We looked for the share of F replaced by H that brings the Debye temperature of CsF (rock salt) to 163 K (tolerance 1 K), calculating with PBEsol in VASP. The settings open to us are limited to 0, 25, 50, 75 and 100 %.

At 75 % the result is 158 K. The value lies below the target, so a second point at 100 % was calculated to fix the direction. It gives 151 K.

A straight line through the last two runs reaches the target at about 57 %. The nearest available setting is 50 %, which gives 163 K. That meets the tolerance, and the search finishes after three runs.